Using PBE in the unnamed plane-wave code, we search for the pressure at which the lattice parameter b of InCuAgSn (Pm) equals 4.2367 Å, give or take 0.0020 Å. Calculations are available only at 0, 0.5, 1 and 2 GPa, so the answer has to be one of these settings.

The search opens with a run at 0 GPa, which gives 4.2462 Å. At present the result is too high. We know that pressure usually shortens the lattice parameters, and this points towards 1 GPa. That setting gives 4.2250 Å. From a straight line through the two latest points, the target should lie at roughly 0.45 GPa. A run at 0.5 GPa, the nearest setting to this, yields 4.2354 Å. This is within the tolerance, so the search ends here.